Finding a match in degree of spin polarisation near the Fermi level among crystals that contain copper

The question is which of 12 crystals that contain copper has a degree of spin polarisation near the Fermi level of 24.85 %, within 2.00 %. I calculated the degree of spin polarisation near the Fermi level with SCAN in VASP, one candidate at a time. For the geometries, I used structures that had already been relaxed with PBEsol, a different method. The table lists the mean atomic mass of each candidate, which was known beforehand:

```
candidate   structure  mean atomic mass (u)
GaCoCu2       Heusler                  63.9
CoCu          WC type                  61.2
Co2CuRu          Imm2                  70.6
Co3Cu          P4/mmm                  60.1
NiCuSn2O6          R3                  45.6
LaNi4Cu         P-6m2                  72.9
FeCu          WC type                  59.7
Al2CuPtRu2      P-4m2                  85.8
Ni3Cu4         I4/mmm                  61.5
In2CoCu         P-6m2                  88.0
CoNiCu2          P4mm                  61.2
CoCuRu           P3m1                  74.5
```

The earlier results for crystals that contain copper point to a trend: a higher mean atomic mass mostly goes along with a lower degree of spin polarisation near the Fermi level. That's what guides the choice here.

The first candidate is Co2CuRu, and its degree of spin polarisation near the Fermi level comes out at 49.65 %. Too high. Moving to a higher mean atomic mass, the next candidate is Al2CuPtRu2 (85.8 u), which gives 26.19 %. This one meets the target of 24.85 %, so the search ends here after two runs.